The question for Ti (fcc) is at which share of Ti replaced by Co its density reaches 5.871 g/cm³, within 0.200 g/cm³. I am answering it with PBEsol calculations in GPAW. I have set up calculations at 0, 25, 50 and 100 % only. Settings between these values are not possible.

I started at 0 %, which gives 4.778 g/cm³.

First run: extreme setting, value too low. Remaining settings lie on one side. Run at 50 % gives 6.966 g/cm³.

The linear estimate from the last two runs is about 25 %. At 25 %, the nearest setting I can use, the result is 5.789 g/cm³.

This meets the target: at 25 % the result is 5.789 g/cm³, after three runs in total.